At which biaxial strain in the (001) plane does the volume per atom of Si5GeN8 (Pm) come to 11.11 Å³, within a tolerance of 0.03 Å³? To answer this, a series of MACE-MPA-0 calculations was run in MACE. Calculations are available only at -1.5, 0, +1.5 and +3 %, so the answer can be given only in terms of these settings.

Starting at 0 %, the first run returns 10.90 Å³.

The value obtained so far is too low, and since stretching a crystal usually gives it more volume, the next run was placed at +1.5 %, which gave 11.11 Å³.

This falls within the tolerance around the target of 11.11 Å³, so the search closes after two runs.